This entry determines the share of Al replaced by In at which GaAlN2 (P3m1) attains a lattice parameter a of 3.133 Å, within a tolerance of 0.010 Å. The calculations use PBEsol+D3 and were run in SIESTA. Only the settings 0, 33.3, 66.7 and 100 % are accessible to calculation.

A first calculation at 66.7 % yields 3.284 Å. The value exceeds the target. One run alone does not indicate the direction of change, so a further run follows at 100 %, giving 3.354 Å. The last step went in the wrong direction, so the next run is made on the other side, at 33.3 %. It gives 3.210 Å. The last step went in the right direction but not far enough. The next run, at 0 %, gives 3.140 Å. This result agrees with the target of 3.133 Å within the tolerance, and the search ends after four runs.